Calculations with CHGNet 0.3.0 in the chgnet package are used to find a biaxial strain in the (100) plane for PtW (Pmma). At that setting, the volume per atom should equal 15.51 Å³ within 0.02 Å³. Runs are possible at -3, -2, -1 and 0 %, and at no other setting.

A first calculation at -3 % yields 15.27 Å³. The current value is too low. We recall that stretching a crystal usually gives it more volume. This points to -2 % as the next setting, and the calculation gives 15.37 Å³. A straight line through the last two runs reaches the target at about -0.6 %. The nearest available setting is -1 %. It gives 15.47 Å³. The step was in the right direction but too small. The next setting is 0 %. There the value is 15.58 Å³. No available setting meets the target. The results for -1 % and 0 % enclose 15.51 Å³, yet both fall outside the tolerance. Of these, -1 % comes nearest, with 15.47 Å³. Linear interpolation places the target at about -0.6 %.